Search for a chosen electron affinity among single layers

An electron affinity of 1.3 eV, within 0.1 eV, is sought among 10 single layers. Candidates are calculated one after another with rSCAN in VASP.

The following table shows the band gap for each candidate, taken from earlier calculations.

\begin{tabular}{lr}
\hline
candidate & band gap (eV) \\
\hline
AlB3N4 & 4.594 \\
SnSeS & 1.203 \\
AlSb & 1.210 \\
CdBiSbTe4 & 0.821 \\
InSe & 1.898 \\
WMoS4 & 1.781 \\
InTe & 1.804 \\
MgBr2 & 4.303 \\
CuBr & 2.012 \\
InS & 2.309 \\
\hline
\end{tabular}

Among single layers, a larger band gap mostly goes with a smaller electron affinity, according to earlier results. The search made use of this. The search starts with InS. The result is 3.7 eV. The value is too high. The search moves to a larger band gap. AlB3N4, with 4.594 eV, gives 1.3 eV. This crystal is the one sought. The search needed two runs in total.